The band gap of MnCdSe2 (C2/m) was calculated with CP2K 2026.2 at the PBE level for several values of the biaxial strain in the (010) plane, until a value of 0.40 eV was reached within 0.01 eV. The crystal structures had been relaxed beforehand with PBEsol. No runs are possible at settings other than -1, -0.5, 0, +0.5 and +1 %.

At 0 %, a value of 0.34 eV was obtained. As the result fell short of the target and one run does not indicate the direction, a second calculation was performed at +0.5 %, yielding 0.31 eV. From a straight line through the two most recent points, the target is expected at about -1.00 %. The run at -1 %, the nearest available setting, yielded 0.40 eV. This result agrees with the target within the tolerance, so that no further runs were required.

For reference, the runs discussed above are tabulated below in the order in which they were made.

| strain (%) | band gap (eV) |
|---|---|
| 0 | 0.34 |
| 0.5 | 0.31 |
| -1 | 0.40 |